## Which of the crystals that contain aluminium has the effective hole mass we are after

Here is the search for an effective hole mass of 0.380 mₑ, within 0.040 mₑ, among 15 crystals that contain aluminium. Each candidate was calculated in turn with PBE+D3(BJ) in SIESTA. I have listed the minimum direct gap for every candidate below, as known from earlier calculations.

```
candidate,structure,minimum direct gap (eV)
Al2AsP,R3m,2.27
Al2Ga2SbAs3,Cm,0.76
Al2SeS,R3m,2.50
GaAlN2,R3m,2.72
Al8As3P5,Pm,1.76
AlAgSi2N4,I-4,2.78
AlInP2,P-4m2,1.83
Al2In3As3P2,R3m,0.56
CaAlF5,C2/c,7.12
Al4Te2SeS,P3m1,1.31
Al4As3P,Pm,1.75
AlN,wurtzite,4.29
AlIn7P8,P-42m,0.98
Al4In3As4P3,R3m,0.96
AlGa2As3,R3,0.69
```

For crystals that contain aluminium, previous results suggest that the minimum direct gap and the effective hole mass mostly rise together. Candidates with a larger minimum direct gap should therefore have a larger effective hole mass, and I chose on that basis.

1. Starting with AlN, I got an effective hole mass of 0.619 mₑ.
2. To bring the value down, I chose AlAgSi2N4, with a smaller minimum direct gap of 2.78 eV, and it gave 1.030 mₑ.
3. With AlAgSi2N4, the value went the wrong way despite the rule of thumb. The minimum direct gap evidently isn't the whole story. With the result too high, Al8As3P5 came next because of its smaller minimum direct gap (1.76 eV). It gave 0.374 mₑ.

So the answer is Al8As3P5, at 0.374 mₑ. It took three runs.